# The transverse speed of sound of crystals that contain sulfur: a screening for a target value

The search covers 12 crystals that contain sulfur. The target is a transverse speed of sound of 4.6 km/s with a tolerance of 0.1 km/s, and each candidate is calculated singly with PBEsol+D3 in SIESTA 5.4.2. The volume per atom of every candidate is known from earlier calculations. The following table collects these values.

\begin{tabular}{lr}
\hline
candidate & volume per atom (Å³) \\
\hline
Al2AgAuS4 (I-4) & 20.27 \\
Cd4TeS3 (P3m1) & 25.86 \\
In2HgS4 (I-4) & 24.21 \\
Cd4Te3S (Pmm2) & 30.82 \\
AlAgS2 (I-42d) & 20.40 \\
Mg4TeS3 (P3m1) & 24.79 \\
CdZnS2 (R3m) & 21.59 \\
Li2CdSnS4 (I-42m) & 21.68 \\
Li2S (antifluorite) & 14.84 \\
CdHgSeS (P3m1) & 25.57 \\
MgCdS2 (R3m) & 23.47 \\
Zn4S3O (P-43m) & 17.02 \\
\hline
\end{tabular}

For crystals that contain sulfur, the transverse speed of sound has mostly decreased as the volume per atom increased in earlier results. The choice of the next candidate follows this pattern. The calculation begins with CdHgSeS and yields 1.4 km/s. The target lies above this value. The next crystal should have a smaller volume per atom, and Li2S, at 14.84 Å³, is chosen. Its result is 4.6 km/s. With this result the sought crystal is found. The search is complete.